Among 13 crystals that contain bismuth, one is sought whose formation energy equals -0.80 eV/atom, to within 0.10 eV/atom. Candidates are calculated one after another with PBEsol, using SIESTA 5.4.2. The mean nearest-neighbour distances of the candidates are known from previous calculations and are given below.

```
candidate                  mean nearest-neighbour distance (Å)
BaMg2Bi2 (P-3m1)                                        3.0838
Bi2O3 (P2_1/c)                                          2.2253
Ga6BiSbAs4 (Pmn2_1)                                     2.5233
Ba2TaBiO6 (C2/m)                                        2.1634
GeBi2S4 (I-4m2)                                         2.7307
GaInBiAs (Pmm2)                                         2.6317
Ag3Au3Bi2 (Pmm2)                                        2.8971
Pb2Bi (P6/mmm)                                          3.2891
CsRbBi2F8 (P2/m)                                        2.4156
NiBiO3 (cubic perovskite)                               2.0495
LaBi2 (Cmce)                                            3.2051
PdBi (P2_1/c)                                           2.8484
Ba3Bi2O6 (I4/mmm)                                       2.3286
```

In crystals that contain bismuth, a larger mean nearest-neighbour distance has usually been associated with a higher formation energy. This observation, limited to crystals that contain bismuth, guides the order in which candidates are examined.

1. For CsRbBi2F8, the first candidate, the formation energy is found to be -2.69 eV/atom.
2. Since the value falls short of the target, the search turns to a crystal with a larger mean nearest-neighbour distance, namely LaBi2 (3.2051 Å). The result is -0.75 eV/atom.

The value lies within the tolerance of the target, and the crystal sought has been identified after two runs.